Which of 10 crystals of four elements has a net spin moment per atom of 1.207 μB, within 0.040 μB? The net spin moment per atom is calculated with r2SCAN in VASP, one candidate at a time. The crystal structures were relaxed beforehand with PBEsol, a different method from the one used for these values. The table below collects the density of states near the Fermi level for every candidate, as found in earlier calculations.

<table>
<tr><th>candidate</th><th>DOS within 0.2 eV of the Fermi level (states/eV per atom)</th></tr>
<tr><td>FeCo2Ni4Cu (Pmm2)</td><td>0.6</td></tr>
<tr><td>DyZnPO (R-3m)</td><td>1.3</td></tr>
<tr><td>TiAl2BiO6 (P4/mmm)</td><td>0.1</td></tr>
<tr><td>ZrMn2Ru4Mo (R-3m)</td><td>0.6</td></tr>
<tr><td>Al5Ni2AgRu (Pmm2)</td><td>0.5</td></tr>
<tr><td>Ti4Fe2CN (P-3m1)</td><td>0.5</td></tr>
<tr><td>MnAl2Pt4Ru (R-3m)</td><td>0.7</td></tr>
<tr><td>Ba2CuWO6 (Fm-3m)</td><td>0.2</td></tr>
<tr><td>MnFePb2O6 (P4/mmm)</td><td>0.3</td></tr>
<tr><td>Ba2TaFeO6 (P4/mmm)</td><td>0.1</td></tr>
</table>

In previous results for crystals of four elements, the net spin moment per atom is mostly larger when the density of states near the Fermi level is higher. That trend guides which candidate to try.

We start with Ti4Fe2CN. Its net spin moment per atom comes out as 0.263 μB. Since the value lies below the target, we take DyZnPO, whose density of states near the Fermi level is higher at 1.3 states/eV per atom. Its result is 1.233 μB. Since this lies within the tolerance, the search ends with this crystal.